This search covers 15 crystals that contain bismuth. The goal is a shear modulus of 69.8 GPa, within 2.0 GPa. Each candidate is calculated in turn with MACE-MPA-0 in MACE 0.3.16. Earlier calculations give the formation energy for every candidate. They are listed here.

```
candidate,structure,formation energy (eV/atom)
LiHf2BiO6,Fm-3m,-2.6479
GaBiSbAs,R3m,0.0621
NaZrTiBiO6,Cm,-2.5876
LaPb2Bi,P4/mmm,-0.5015
BaMg2Bi2,P-3m1,-0.6137
InBiC3N6,R3c,0.0317
MgBi2O6,Cmmm,-1.3717
Ga2BiAs,P3m1,-0.0993
RbBiTe2,P6_3/mmc,-0.6512
LuBiO3,P3m1,-2.5134
Cd2Bi2O7,Fd-3m,-1.0382
Nb2Cd3Bi4,P-43m,0.3694
LaAl2BiO6,R3,-2.8367
BiPO5,Cc,-1.6161
Bi2Sb2Te3Se3,Pm,-0.0220
```

Earlier results for crystals that contain bismuth show a trend. Those with a higher formation energy mostly have a lower shear modulus. This trend guides the choice of candidates.

The search starts with LuBiO3. The result is 21.2 GPa.

The value is too low. The next crystal, LaAl2BiO6, has a lower formation energy of −2.8367 eV/atom. The result is 91.1 GPa.

A straight line through the last two results puts the target at a formation energy of about −2.7382 eV/atom. Of the crystals left, LiHf2BiO6 comes nearest, with −2.6479 eV/atom. It gives 68.9 GPa.

This matches the target of 69.8 GPa within the tolerance. The search ends with this crystal.